To find which of 16 crystals that contain gallium came to a transverse speed of sound of 2.05 km/s, within 0.06 km/s, candidates were calculated singly in UPET with PET-OMat-S. Values of mean nearest-neighbour distance from earlier calculations were available for all candidates and are given below.

| candidate | mean nearest-neighbour distance (Å) |
|---|---|
| Mn3Ga (Pm-3n) | 2.332 |
| VGaPb2O6 (P4/mmm) | 2.075 |
| GaIn4P5 (Imm2) | 2.501 |
| Al2Ga2Sb2AsP (Pm) | 2.496 |
| Ga5As2P3 (Cm) | 2.402 |
| Ga3Ag2 (P-3m1) | 2.673 |
| Ga3In3SbP5 (Pm) | 2.474 |
| GaCuSeS (P3m1) | 2.333 |
| Ga6SbAs5 (Cm) | 2.503 |
| Al3Ga3Bi2N4 (Cm) | 2.114 |
| GaIn2Sb2As (I-4m2) | 2.707 |
| ScAl2GaN4 (P4/mmm) | 2.054 |
| AlGa6SbAs6 (Cm) | 2.501 |
| Al3GaIn2Sb6 (P3m1) | 2.728 |
| GaInAs2 (P3m1) | 2.545 |
| Ga3As2N (P3m1) | 2.233 |

The choice of candidates followed earlier results for crystals that contain gallium, in which a larger mean nearest-neighbour distance mostly came with a lower transverse speed of sound.

1. First, Ga5As2P3 was taken, giving a transverse speed of sound of 3.14 km/s.
2. The value lay above the target, so GaIn2Sb2As, with a larger mean nearest-neighbour distance (2.707 Å), followed. It gave 2.03 km/s.

The search ended here, since this was the crystal that had been sought.